Calculations with MACE-MPA-0 in MACE determine the strain along [010] under uniaxial stress at which the transverse strain of CuWO4 (P-1) comes to 0.211 %, within 0.040 %. The accessible settings are limited to -1, -0.5, +0.5 and +1 %.

The first run, at +0.5 %, gives -0.188 %. So far the value is too low, and a crystal that is stretched in one direction usually shrinks across it. This points to -0.5 %, which gives 0.194 %. This meets the target within the tolerance, and no further runs are needed.